## TiSiC2 (P3m1): biaxial strain in the (0001) plane needed for a given mean nearest-neighbour distance

Target: mean nearest-neighbour distance of 1.9107 Å for TiSiC2 (P3m1), within 0.0008 Å. Setting to vary: biaxial strain in the (0001) plane. Calculations with LDA in Quantum ESPRESSO 7.5. The available settings are -1, 0, +1 and +2 %. Nothing in between can be run.

First run at 0 %: 1.9177 Å.

-1 % is next, because stretching a crystal usually moves its atoms apart and the value so far is too high. It gives 1.9113 Å. This meets the target of 1.9107 Å. Done after two runs.